## Screening crystals that contain manganese by Fermi velocity

This memo tracks a search through 10 crystals that contain manganese for a Fermi velocity of 5.426 ×10⁵ m/s, within 0.100 ×10⁵ m/s. Each candidate is run separately with PBE in CP2K. The crystal structures had been relaxed beforehand with PBEsol.

We already have the mean atomic mass for all candidates, as shown in the table.

| candidate | mean atomic mass (u) |
|---|---|
| MnGa2Fe (P4/mmm) | 62.6 |
| MnFe3 (Cmmm) | 55.6 |
| MnNi3 (Cu3Au type) | 57.8 |
| MnInNiPt (F-43m) | 105.9 |
| MgMnBi (half-Heusler) | 96.1 |
| NbMnB2 (Amm2) | 42.4 |
| Mn2AlAu (Pmmm) | 83.5 |
| MnFeCoGe (F-43m) | 60.6 |
| MnPtSn (half-Heusler) | 122.9 |
| MnAlAgPt (F-43m) | 96.2 |

Earlier results for crystals that contain manganese show that a higher mean atomic mass mostly goes with a higher Fermi velocity. We use that to guide the choice.

1. Our first run is on MnFe3, which gives 3.268 ×10⁵ m/s.
2. Too low. Next is MgMnBi, whose mean atomic mass is higher at 96.1 u, and it gives 3.122 ×10⁵ m/s.
3. The result for MgMnBi moved away from the target, against the rule of thumb, so mean atomic mass is clearly not the whole story. We carry on. We fell short, so the next pick has a higher mean atomic mass. That is MnInNiPt, with 105.9 u, giving 5.458 ×10⁵ m/s.

So this is the one, and the search ends here.